This search looks for the pressure that gives TaNbO5 (Pm) a lattice parameter a of 3.8459 Å. The tolerance is 0.0020 Å. Each run uses PBE in VASP. Settings are fixed in advance. They are 0, 1.5, 3, 4.5 and 6 GPa, and runs are possible at these only.

The opening run uses 0 GPa. It yields 3.8666 Å.

So far the result is too high. Since pressure usually shortens the lattice parameters, the search moves to 3 GPa. That run gives 3.8471 Å. This is within the tolerance. The search ends.